### Setting the maximum zone-centre vibration frequency of Na5InS4 (P2_1/m) by share of S replaced by Se

At which share of S replaced by Se does the maximum zone-centre vibration frequency of Na5InS4 (P2_1/m) come to 283 cm⁻¹, within 3 cm⁻¹? Calculations with MACE-MPA-0 in MACE 0.3.16 answer this. Only the settings 37.5, 50, 87.5 and 100 % can be run.

The first run, at 100 %, gives 209 cm⁻¹. First run at an extreme setting: value too low. Remaining settings are all on one side. Next run: 87.5 %, result 268 cm⁻¹. The step was too small. Going further, to 50 %, gives 278 cm⁻¹. The last two runs, joined by a straight line, give an estimate of about 31 %. The next run is at 37.5 %, the nearest setting available, and gives 285 cm⁻¹. The result meets the target of 283 cm⁻¹ within tolerance. The search ends after four runs.